The task is to identify which of 11 crystals that contain hydrogen has a formation energy of -1.752 eV/atom, within 0.050 eV/atom. The formation energy is calculated for one candidate at a time with BLYP in SIESTA.

For each candidate, the volume per atom is already known from previous calculations and is listed below.

\begin{tabular}{lr}
\hline
candidate & volume per atom (Å³) \\
\hline
Cs4HI2F (Cmmm) & 44.15 \\
SnHClO (Pmm2) & 19.33 \\
Li2AgH3 (C2/m) & 9.44 \\
NiH (rock salt) & 6.77 \\
Cs2HI (P4/mbm) & 45.53 \\
ZrHfV4H8 (I-4) & 8.62 \\
TiHClO (Pmm2) & 13.81 \\
HfV2H4 (I4\_1/a) & 8.53 \\
ZrHClO (Pmm2) & 15.17 \\
HfHClO (Pmm2) & 15.41 \\
ZrV2H4 (I4\_1/a) & 8.72 \\
\hline
\end{tabular}

For crystals that contain hydrogen, earlier results indicate that the formation energy is mostly lower where the volume per atom is larger. This trend is used to select the next candidate. Starting with HfHClO, the calculation yields a formation energy of -1.224 eV/atom. Since the result exceeds the target, the next candidate should have a larger volume per atom. This is SnHClO (19.33 Å³), which gives -1.031 eV/atom. The calculation for SnHClO runs against the rule of thumb, moving the result away from the target. Other influences besides the volume per atom must be present. The search continues. With the result too high, a candidate with a larger volume per atom is selected, namely Cs4HI2F at 44.15 Å³. It yields -1.725 eV/atom. This crystal matches the target of -1.752 eV/atom within the tolerance. The search ends after three runs.